# Search over biaxial strain in the (100) plane for a wanted density of Bi2SeO2 (I4/mmm)

It was to be found at which biaxial strain in the (100) plane the density of Bi2SeO2 (I4/mmm) comes to 9.472 g/cm³, within 0.020 g/cm³. For this, calculations were run with PBEsol in VASP 6.6.1. The answer has to be looked for among 0, +1, +2 and +3 %, since runs are possible at these settings only.

The first run, at 0 %, gave 9.635 g/cm³.

It is known that stretching a crystal usually lowers its density. With the current value too high, the search was therefore moved to +2 %, where 9.399 g/cm³ was found.

A straight line through the last two results gives about +1.4 % for the target. The nearest available setting is +1 %, which gave 9.516 g/cm³.

Neither +1 % nor +2 % gives a result within the tolerance, although the target of 9.472 g/cm³ lies between their results and no available setting lies between them. The closest value, 9.516 g/cm³, was obtained with +1 %. The target would be reached at about +1.4 % on a straight line between the two.